Screening crystals of four elements for a target effective hole mass

We searched among 10 crystals of four elements for one with an effective hole mass of 1.76 mₑ, within 0.06 mₑ, calculating the effective hole mass with r2SCAN in VASP for one candidate at a time. Structural relaxation had been carried out separately with PBEsol before the properties were computed. Values of the band gap for all candidates are available from earlier calculations and are listed below.

| candidate | structure | band gap (eV) |
|---|---|---|
| YV2BiO8 | I-4 | 2.7 |
| CaMg2CdS4 | Cm | 3.1 |
| HfSiSn2O8 | I-4 | 3.0 |
| Cs2Pb2I3Cl3 | P-4m2 | 1.9 |
| LaV2BiO8 | I-4m2 | 3.3 |
| Sc3Ga2InN6 | P2/m | 1.7 |
| Y6TaNbO14 | C2/m | 3.4 |
| SiGe3Sn2N8 | Cm | 1.6 |
| TiMnRhGe | F-43m | 0.4 |
| Ca2TiSnO6 | Pmm2 | 3.4 |

Earlier results for crystals of four elements link a larger band gap to a larger effective hole mass in most cases, and this tendency served as a guide in choosing among them.

For the first candidate, LaV2BiO8, we obtain an effective hole mass of 1.58 mₑ.

As the value lies below the target, the search continued with Y6TaNbO14, which has a larger band gap of 3.4 eV and gives 1.79 mₑ.

This crystal is therefore the one sought, and the search ended after two runs.